Which of the crystals that contain palladium has the Young's modulus we want?

Here we have 12 crystals that contain palladium, and we look for one with a Young's modulus of 166 GPa, within 4 GPa. The Young's modulus is calculated for one candidate at a time with SevenNet-l3i5 in SevenNet.

Earlier calculations give us the formation energy of every candidate, listed here:

| candidate | formation energy (eV/atom) |
|---|---|
| Fe5Pd (P-6m2) | 0.014 |
| MnFeNiPd (Pmmm) | -0.047 |
| Ni3PdSi2Ge2 (Pm) | -0.427 |
| In5Ni6Pd (Imm2) | -0.162 |
| NiPd5Ge3 (Amm2) | -0.510 |
| MgPd (CsCl type) | -0.729 |
| Ni3Pd (Cu3Au type) | 0.023 |
| EuPd2AsP (P4mm) | -0.860 |
| Co4Pd (Cmcm) | 0.011 |
| Sr2PdSe3 (Immm) | -1.379 |
| NaScPd6O8 (Pm-3) | -1.034 |
| Pd3Bi2Se2 (R-3m) | -0.326 |

Earlier results tell us something useful about crystals that contain palladium: when the formation energy is higher, the Young's modulus is mostly higher as well. This guides which candidate we pick.

We start with In5Ni6Pd. Its Young's modulus comes out as 100 GPa. The value is below the target. We move to a higher formation energy and pick Ni3Pd, with 0.023 eV/atom, which gives 168 GPa. This is the one we were after, with the target of 166 GPa met, and the search ends after two runs.